Matching a target effective electron mass within crystals of four elements

The question is which of 9 crystals of four elements has an effective electron mass of 0.338 mₑ, within 0.020 mₑ. The effective electron mass is calculated with r2SCAN in the unnamed plane-wave code, one candidate at a time. The band gap of each candidate is known from earlier calculations. The values are listed below.

| candidate | band gap (eV) |
|---|---|
| KGe2BiO6 (I-42m) | 1.7 |
| Sc4Al3InN8 (P2/m) | 1.2 |
| BaSrTi2O6 (P4/mmm) | 2.2 |
| HfSiGe2O8 (Pm) | 2.5 |
| Mg2Zn3Te3Se2 (R3m) | 1.2 |
| Y2ScGaN4 (Cm) | 1.2 |
| Sr2ZrHfO6 (I4/m) | 4.4 |
| YSc3InN5 (R3m) | 0.9 |
| Mg2Zn3TeSe4 (R3m) | 1.1 |

Guide for the search: earlier results for crystals of four elements. In these, the effective electron mass is mostly larger where the band gap is larger. The search starts with BaSrTi2O6. The calculated effective electron mass is 0.620 mₑ. The value lies above the target. So the next candidate should have a smaller band gap. Mg2Zn3TeSe4 is chosen, at 1.1 eV. Its result is 0.152 mₑ. The last two results define a straight line. It reaches the target near a band gap of 1.5 eV. KGe2BiO6 is the nearest candidate left, at 1.7 eV. It gives 0.418 mₑ. Since the value is too high, Sc4Al3InN8 follows. Its band gap of 1.2 eV is smaller. The calculation gives 0.324 mₑ. The condition is fulfilled by this crystal. No further candidates are examined.